The pressure required for a chosen Fermi velocity in YZn (CsCl type)

At which pressure does the Fermi velocity of YZn (CsCl type) come to 3.695 ×10⁵ m/s, to within 0.010 ×10⁵ m/s? We answer this question with r2SCAN calculations in GPAW 26.7.0. Only the settings 0, 0.5, 1 and 2 GPa may be used for runs. Intermediate values are not accessible.

The first run, at 0 GPa, gives 3.781 ×10⁵ m/s. The first run was made at the extreme setting, and the value obtained is too high. Only settings on one side remain, so 1 GPa is taken next. It gives 3.719 ×10⁵ m/s. Since the last step moved toward the target without reaching it, we continue to 2 GPa, where the result is 3.659 ×10⁵ m/s. The search ends without a suitable setting. The results for 1 GPa and 2 GPa, which are adjacent settings, lie on either side of 3.695 ×10⁵ m/s, yet neither is within the tolerance. Of the two, 1 GPa comes closest, giving 3.719 ×10⁵ m/s. Interpolating linearly between them, one would reach the target at about 1.40 GPa.

The table that follows records each of the preceding runs, listed in the order in which they were carried out.

```
pressure (GPa),mean Fermi velocity (×10⁵ m/s)
0,3.781
1,3.719
2,3.659
```